## MoC (WC type): volume per atom against strain along [1-100] under uniaxial stress

Which strain along [1-100] under uniaxial stress brings the volume per atom of MoC (WC type) to 10.23 Å³, within 0.01 Å³? MACE-MPA-0 calculations in MACE give the answer. We can run at -2, -1, 0, +1 and +2 % only.

Starting at +2 % gives 10.37 Å³. The value so far is too high. Since stretching a crystal usually gives it more volume, the next run uses 0 %, which gives 10.28 Å³. Drawing a straight line through the last two results puts the target near −1.1 %. The closest available setting is −1 %, which gives 10.23 Å³. This is within tolerance of the target, so the search ends.